Using SevenNet and SevenNet-l3i5, we sought the strain along [100] under uniaxial stress at which the transverse strain of Zr3HfO8 (Pmm2) comes to 0.28 %, with a tolerance of 0.05 %. The possible settings are -1.5, -0.75, +0.75 and +1.5 %, and no others.

The first run, at +1.5 %, gives −0.51 %. So far the result is too low, and a crystal that is stretched in one direction usually shrinks across it. The search therefore moves to −0.75 %, with 0.28 %. This lies close enough to the target of 0.28 %, and the search is complete after two runs.